Candidates for a given static permittivity among crystals with the half-Heusler structure

It is to be found which of 9 crystals with the half-Heusler structure reaches a static permittivity of 21 to within 1. For this, LDA calculations in Quantum ESPRESSO are run on one candidate at a time.

Earlier calculations provide the band gap of every candidate, as shown below.

\begin{tabular}{lr}
\hline
candidate & band gap (eV) \\
\hline
CaHF & 4.415 \\
BaClF & 5.833 \\
SrHF & 4.237 \\
HfPtGe & 1.196 \\
ZrPtGe & 1.285 \\
TiPtGe & 0.888 \\
BaHF & 3.396 \\
MgHF & 4.095 \\
TiPtSi & 0.894 \\
\hline
\end{tabular}

For crystals with the half-Heusler structure, it is known from earlier results that a larger band gap mostly goes with a lower static permittivity. Candidates are chosen with this in mind.

A first calculation was made for CaHF, giving 8. Since the result was too low, TiPtGe was chosen next for its smaller band gap of 0.888 eV. A value of 24 was obtained. Drawing a straight line through the last two results gives a band gap of about 1.549 eV for the target. Among those left, ZrPtGe (1.285 eV) is nearest, and it yielded 21. Since this crystal meets the target, it is taken as the result of the search, which required three runs.